Which of 11 crystals with the cubic perovskite structure that contain fluorine has a density of 2.832 g/cm³, within 0.060 g/cm³? The density is calculated with SevenNet-0 in SevenNet, one candidate at a time. The mean atomic mass of every candidate is known beforehand:

| candidate | mean atomic mass (u) |
|---|---|
| BaInF3 | 62 |
| RbHgF3 | 69 |
| RbNiF3 | 40 |
| RbZnF3 | 42 |
| LiCdF3 | 35 |
| KAgF3 | 41 |
| RbCaF3 | 37 |
| RbCdF3 | 51 |
| CsSnF3 | 62 |
| NaMgF3 | 21 |
| KFeF3 | 30 |

Among crystals with the cubic perovskite structure that contain fluorine, a higher mean atomic mass mostly goes with a higher density, according to earlier results. The search uses this as a guide.

The first calculation, for RbNiF3, gives 4.714 g/cm³. That is too high, so the next candidate has a lower mean atomic mass: NaMgF3, with 21 u. It gives 2.801 g/cm³. This crystal meets the target, which ends the search after two runs.